Effect of strain along [100] under uniaxial stress on the uniaxial stress of HfTiSi4 (Amm2), with a target value in view

The aim is to find the strain along [100] under uniaxial stress at which HfTiSi4 (Amm2) has a uniaxial stress of 1.4 GPa, to within 0.3 GPa. I use PET-OMAD-S in UPET. The settings I can compute are limited to -1.5, -0.75, +0.75 and +1.5 %.

The first run, at +1.5 %, gives 2.8 GPa.

So far the result is too high. Because more stretching needs more tensile stress, the next run used −0.75 %. It gives −1.7 GPa.

Fitting a straight line to the last two runs, I expect the target near +0.80 %. The run at +0.75 %, the nearest option, gives 1.3 GPa.

The value is close enough to 1.4 GPa, so I end the search after three runs.